The net spin moment per atom of Fe2CoNi (P4/mmm) as a function of share of Fe replaced by Al

The question considered here is the share of Fe replaced by Al at which Fe2CoNi (P4/mmm) attains a net spin moment per atom of 1.730 μB, with a tolerance of 0.090 μB. Calculations with PBEsol, carried out in VASP, are used to answer it. Calculations are available only at 0, 25, 50 and 75 %.

Starting at 50 %, the calculation gives 1.037 μB. The value is too low, and one run alone does not indicate the direction of change. A second run at 25 % is therefore made, giving 1.492 μB.

The change was in the right direction, though insufficient. Continuing further, a run at 0 % gives 1.940 μB. No available setting meets the target. The results for the adjacent settings 0 % and 25 % bracket 1.730 μB, yet both fall outside the tolerance. The nearest result is that of 0 %, namely 1.940 μB, and a straight line between the two results reaches the target at roughly 12 %.

The following table gives all runs in the order in which they were made.

```
share replaced (%)  net moment per atom (μB)
50                                     1.037
25                                     1.492
0                                      1.940
```